The task is to find, among 10 crystals of space group Imm2, one whose maximum zone-centre phonon frequency without LO shift is 778.25 cm⁻¹ to within 20.00 cm⁻¹. Each candidate is calculated in turn with SevenNet-0 in SevenNet.

For each candidate, the mean nearest-neighbour distance is known from previous calculations. We list these values first.

| candidate | mean nearest-neighbour distance (Å) |
|---|---|
| Zn4Cd3O7 | 2.055 |
| ScTa2AlO8 | 1.967 |
| SnPb2Te2Se | 3.061 |
| ZnHg2Te2S | 2.659 |
| SiGe | 2.407 |
| GaIn4As4P | 2.599 |
| Al3SbAsP | 2.466 |
| Si4Ge3Sn3 | 2.489 |
| YScAlN3 | 2.161 |
| ScSn2BiO6 | 2.100 |

Earlier results for crystals of space group Imm2 suggest a trend: a larger mean nearest-neighbour distance usually comes with a lower maximum zone-centre phonon frequency without LO shift. The choice of candidates follows this trend.

We start with GaIn4As4P. Its maximum zone-centre phonon frequency without LO shift is 293.55 cm⁻¹. To bring the result up, we pick a crystal with a smaller mean nearest-neighbour distance, namely ScTa2AlO8 at 1.967 Å. The calculation gives 812.36 cm⁻¹. From the last two results, a straight line suggests a mean nearest-neighbour distance of roughly 2.009 Å. Among the candidates still open, Zn4Cd3O7 is closest with 2.055 Å. It gives 498.59 cm⁻¹. After three runs, the search ends without a match. The results so far, together with the rule that guided the search, place the wanted crystal at a mean nearest-neighbour distance between 1.967 Å and 2.055 Å, but none of the untried candidates falls in that range. The closest result was that of ScTa2AlO8, at 812.36 cm⁻¹.